Using LDA in VASP, I looked for the biaxial strain in the (001) plane at which the mean nearest-neighbour distance of TiNbGa2 (Pmmm) equals 2.7198 Å to within 0.0005 Å. Only the following settings could be computed: -2.25, -1.5, -0.75 and 0 %.

My first run, at 0 %, gives 2.7295 Å.

So far the value was too high. It is well established that stretching a crystal usually moves its atoms apart, so the next setting to try was -0.75 %, and it gave 2.7293 Å.

The direction was right, the distance too short. At -1.5 %, further on, I get 2.7264 Å.

That step went the right way but not far enough, so I went further, to -2.25 %. It gives 2.7198 Å.

This falls within the tolerance, and I stopped there.